For ZnTe (wurtzite), the thickness of a film with (10-10) faces is to be found at which the band gap equals 2.018 eV within 0.030 eV. To this end, a series of calculations is performed in SIESTA with PBE+D3(BJ). Structural relaxation had been carried out beforehand with PBEsol, and the resulting structures were used without further change. Runs were possible at 3.7, 7.4, 11.1 and 14.8 Å only, and the discussion below is confined to these settings.

As a starting point, the calculation at 14.8 Å gives 1.901 eV. An extreme setting was chosen for the first run, and the result falls short of the target. Consequently the search is confined to one side of the range. The next run, at 11.1 Å, returns 2.011 eV. The result agrees with the target of 2.018 eV to within the tolerance, so no further runs are required.